Which of 10 single layers that contain tellurium has a density of states near the Fermi level of 0.328 states/eV per atom within 0.030 states/eV per atom? Density of states near the Fermi level is calculated one candidate at a time with WC in GPAW. Known mean nearest-neighbour distances of the candidates, taken from earlier calculations, are listed below.

| candidate | mean nearest-neighbour distance (Å) |
|---|---|
| ZrSnTe2S2 | 2.654 |
| WMoTe4 | 2.725 |
| ReTeS | 2.495 |
| PtTeS | 2.520 |
| TiMoTeSe3 | 2.557 |
| SnTeSe | 2.853 |
| VMoTeSe3 | 2.514 |
| HfSnTe4 | 2.876 |
| TaTe2 | 2.780 |
| NbTeSe | 2.651 |

Previous results for single layers that contain tellurium mostly pair a larger mean nearest-neighbour distance with a lower density of states near the Fermi level, and candidates are chosen accordingly. For NbTeSe, the first candidate, density of states near the Fermi level is 1.020 states/eV per atom. The value is above the target, so the next candidate has a larger mean nearest-neighbour distance. This is SnTeSe (2.853 Å), which gives 0.657 states/eV per atom. Above the target, so a larger mean nearest-neighbour distance is tried next. HfSnTe4, at 2.876 Å, gives 0.318 states/eV per atom. Match found after three runs: this crystal meets 0.328 states/eV per atom within tolerance.